The target is a volume per atom of 11.747 Å³ for SiGe5N8 (Cc), within 0.020 Å³. The setting to vary is the biaxial strain in the (001) plane. Each run uses r2SCAN in the unnamed code. The choice of setting is limited to -2.4, -1.6, -0.8 and 0 %.

At 0 %, the first run gives 12.021 Å³. The current value is too high. Physics tells us that stretching a crystal usually gives it more volume. This points to −0.8 %, which gives 11.890 Å³. Draw a straight line through the last two results. It meets the target near −1.67 %. So the next run is at −1.6 %, which gives 11.761 Å³. The result is close enough to 11.747 Å³. The search ends after three runs.

For reference, the table below shows each run in turn.

```json
[
  {"strain (%)": 0, "volume per atom (Å³)": 12.021},
  {"strain (%)": -0.8, "volume per atom (Å³)": 11.890},
  {"strain (%)": -1.6, "volume per atom (Å³)": 11.761}
]
```